For Sc3AlN4 (Pmmm) I look for the share of Sc replaced by In that brings the lattice parameter a to 3.178 Å, give or take 0.005 Å, using PBEsol in SIESTA 5.4.2. Runs are possible at 0, 33.3, 66.7 and 100 % only, so I have to work with those points.

I start at 100 %, which gives 3.201 Å. The first run already sat at an end of the available settings and gave a value that is too high. Only one direction is left to try. I took 33.3 %, which gives 3.112 Å. With the target between the values at 33.3 % and 100 %, I pick 66.7 % between them. It gives 3.179 Å. This is close enough to 3.178 Å, and the search ends.